Search over strain along [1-100] under uniaxial stress for a target band gap of Ga2O3 (R-3c)

At which strain along [1-100] under uniaxial stress does the band gap of Ga2O3 (R-3c) come to 2.525 eV? The tolerance is 0.010 eV. Runs are done with PBEsol in the unnamed code. The available settings are 0, +1.5, +3 and +4.5 %. No others can be run.

At 0 %, the first calculation gives 2.696 eV. Run one was at an extreme setting. The value was above the target. Only one direction is left to search. +1.5 % was tried next. Result: 2.616 eV. A straight line through the last two runs reaches the target at about +3.2 %. The nearest available setting is +3 %. It gives 2.531 eV. This is close enough. The search is complete after three runs.